Calculations with r2SCAN+D3(BJ) in the unnamed plane-wave code are used to determine the share of S replaced by Se at which the lattice parameter c of WMo3S8 (Imm2) equals 5.66 Å, within a tolerance of 0.01 Å. Runs are available at 0, 12.5, 50, 75 and 100 % and at no other settings.

The first run, at 12.5 %, gives 5.51 Å.

Too low so far. To find out which way the value moves, we try 50 % and obtain 5.59 Å.

According to a straight line through the last two points, the target lies at roughly 83 %. At 75 %, the nearest available setting, the value is 5.66 Å.

With this value the target of 5.66 Å is met within the tolerance, and the search is finished.